Target: a maximum zone-centre phonon frequency without LO shift of 763.77 cm⁻¹ ± 1.00 cm⁻¹ for ThTi2O6 (C2/m). Parameter varied: strain along [001] under uniaxial stress. Method: r2SCAN, the unnamed code. The available settings are limited to 0, +1, +2 and +3 %, and each run uses one of these.

The first run is made at +3 % and gives 734.66 cm⁻¹.

Since the result at the extreme setting was already too low, the search continues on the one remaining side with +1 %, which gives 753.10 cm⁻¹.

Estimate (straight line through the last two runs): about -0.2 %. Next run at 0 %, nearest available. Result: 763.16 cm⁻¹.

The value is within the tolerance, which ends the search after three runs.